To find the pressure that gives ZnFeCoSi (F-43m) a density of 7.418 g/cm³ (within 0.020 g/cm³), I ran a series of PBE calculations in GPAW. Runs can be set up at 0, 3, 6 and 9 GPa, but not at any setting other than these.

The first run, at 0 GPa, gives 7.141 g/cm³.

The value so far is too low. Since pressure raises the density, the next setting to try is 6 GPa, which gives 7.415 g/cm³. That falls within the tolerance around the target, which ends the search.